### Selecting from crystals of space group R3m by minimum optical phonon frequency

Here the question is which of 11 crystals of space group R3m reaches a minimum optical phonon frequency of 142 cm⁻¹, within 6 cm⁻¹. The candidates are calculated with PBEsol in VASP 6.6.1, one at a time.

We begin with what is already known. Earlier calculations provide the mean nearest-neighbour distance for every candidate, and these values are collected here.

```
candidate    mean nearest-neighbour distance (Å)
ZnBe3Se2S2                                  2.16
AlB4N5                                      1.57
Sc2O3                                       2.04
Al3InP4                                     2.38
ScAl2GaN4                                   2.08
GaInBiAs                                    2.57
AlGaO3                                      1.89
Ga3In2As2P3                                 2.42
Y2AlInN4                                    2.28
MgZn3CdS5                                   2.35
CsKNb2O6                                    2.07
```

In earlier results for crystals of space group R3m, the mean nearest-neighbour distance and the minimum optical phonon frequency have mostly moved in opposite directions, so that a larger mean nearest-neighbour distance usually means a lower minimum optical phonon frequency. We follow this pattern when choosing the next candidate.

1. Our first choice is AlB4N5, and its minimum optical phonon frequency turns out to be 174 cm⁻¹.
2. This is above the target. A larger mean nearest-neighbour distance should help. AlGaO3 has a mean nearest-neighbour distance of 1.89 Å, and its result is 176 cm⁻¹.
3. The rule of thumb does not hold for AlGaO3, whose result lies further from the target. Clearly more than the mean nearest-neighbour distance counts here, and we continue. Since the value is above the target, the search moves to a crystal with a larger mean nearest-neighbour distance, namely CsKNb2O6 (2.07 Å), which gives 142 cm⁻¹.

With this result the search ends: this crystal is the one that was looked for.